Screening crystals that contain strontium by maximum zone-centre phonon frequency without LO shift

Among 12 crystals that contain strontium, we look for one with a maximum zone-centre phonon frequency without LO shift of 187.6 cm⁻¹ ± 20.0 cm⁻¹. Candidates are calculated one by one with PBEsol in VASP 6.6.1. The mean atomic mass of each candidate is already known:

| candidate | structure | mean atomic mass (u) |
|---|---|---|
| SrPbO3 | I4/mcm | 68.56 |
| SrO | rock salt | 51.81 |
| SrAg4Se2I2 | P4/mmm | 103.43 |
| Sr2ScBiO6 | R-3 | 52.52 |
| SrMg2ZnIn | I4mm | 63.29 |
| SrZnO2 | R-3m | 46.25 |
| Sr2PbO3 | Immm | 71.74 |
| NaSrHg2 | Heusler | 127.95 |
| SrNi5 | P6/mmm | 63.51 |
| K5Sr2Bi3 | I4/mmm | 99.77 |
| Sr2Sn | Pnma | 97.98 |
| Sr2I2O | Cmmm | 89.01 |

The choice uses a trend from earlier results for crystals that contain strontium: where the mean atomic mass is higher, the maximum zone-centre phonon frequency without LO shift is mostly lower.

For Sr2PbO3, the first candidate, the maximum zone-centre phonon frequency without LO shift is 487.6 cm⁻¹. The result is above the target. A higher mean atomic mass is needed, so SrAg4Se2I2 (103.43 u) comes next and gives 198.0 cm⁻¹. With this result the target 187.6 cm⁻¹ is met, and this crystal is the answer.